We look for a crystal with a shear modulus of 13.04 GPa within 0.20 GPa among 10 crystals of space group Pm. Each candidate gets its own SevenNet-0+D3(BJ) calculation in SevenNet. For each candidate, the table gives the formation energy known from earlier calculations.

```
candidate	formation energy (eV/atom)
Sb2AsPO8	-1.642
Ga3InSe2S2	-0.619
GaIn3Se4	-0.512
Mo4TeSe7	-0.690
HfSnSe2S2	-1.003
CdHg5Se3S3	-0.259
Mo4Te3Se5	-0.583
CaHfTiPbO6	-2.919
Zr3HfSe6S2	-1.416
W4Te3S5	-0.647
```

Earlier results for crystals of space group Pm show that those with a higher formation energy mostly have a lower shear modulus. We use this to guide the choice.

The first candidate is CdHg5Se3S3, and its shear modulus comes out as 7.39 GPa.

Since the value is too low, we choose W4Te3S5, with a lower formation energy of -0.647 eV/atom, and obtain 15.09 GPa.

A linear estimate from the last two results suggests a formation energy of roughly -0.544 eV/atom. The closest remaining candidate is GaIn3Se4 (-0.512 eV/atom), which yields 12.99 GPa.

This meets the target 13.04 GPa, so this crystal is the one we look for. The search ends after three runs.